Biaxial strain in the (010) plane required for a target in-plane stress in Ba3SrBi2 (Immm)

This search determines the biaxial strain in the (010) plane that gives Ba3SrBi2 (Immm) an in-plane stress of −0.4 GPa within 0.1 GPa. Each run is a PBE calculation in VASP. No runs can be made at settings other than -1.5, -0.75, +0.75 and +1.5 %.

A first run at +1.5 % yields 0.7 GPa. The last result is too high. Given that more stretching needs more tensile stress, the search moves to −0.75 %. This setting yields −0.4 GPa. This is within the tolerance, and the search ends here.